Selecting from crystals that contain selenium by minimum direct gap

Among 10 crystals that contain selenium, we look for a minimum direct gap of 1.03 eV, to within 0.07 eV, running PBEsol+D3 in GPAW for one candidate after another. Before the calculations, each structure was relaxed with r2SCAN+D3(BJ). Known values of mean atomic mass for the candidates are as follows.

```
candidate    structure  mean atomic mass (u)
Al8Se5S3          P3m1                  44.2
Ga2TeSe          P-6m2                  86.5
InSe             P-6m2                  96.9
GaIn5Te3Se3         Cm                 105.3
In8Se5S3          P3m1                  88.1
As2Se3            C2/m                  77.4
CuSbP2Se6           C2                  72.1
Ga8Se5S3          P3m1                  65.6
BeSe             P-3m1                  44.0
GaInSe2            R3m                  85.6
```

Among crystals that contain selenium, earlier results show that a higher mean atomic mass mostly goes with a smaller minimum direct gap, and the choice follows this.

The first candidate is InSe, and its minimum direct gap comes out as 0.30 eV.

Below target, so the search moves to a lower mean atomic mass: GaInSe2 at 85.6 u gives 0.39 eV.

That is too low, so a crystal with a lower mean atomic mass is next: CuSbP2Se6, whose mean atomic mass is 72.1 u. It gives 0.93 eV.

From the last two results, a straight line points to a mean atomic mass near 69.6 u. Running Ga8Se5S3, at 65.6 u, gives 1.06 eV.

Target reached: Ga8Se5S3 gives 1.06 eV, close enough to 1.03 eV, after four runs in all.